This search aimed to find the pressure that brings the change in volume per atom of TiGeO4 (F-43m) to -1.6 %, within 0.2 %. All runs used BLYP in SIESTA. Only the settings 1.5, 3, 4.5 and 6 GPa were available for the runs.

A first run was made at 3 GPa and gave -3.0 %.

The value fell short of the target. To find the direction, we added a run at 6 GPa and obtained -5.6 %.

A straight line through the last two runs reached the target at about 1.4 GPa. The nearest available setting was 1.5 GPa, which gave -1.6 %.

It lay within the tolerance, and the search stopped there.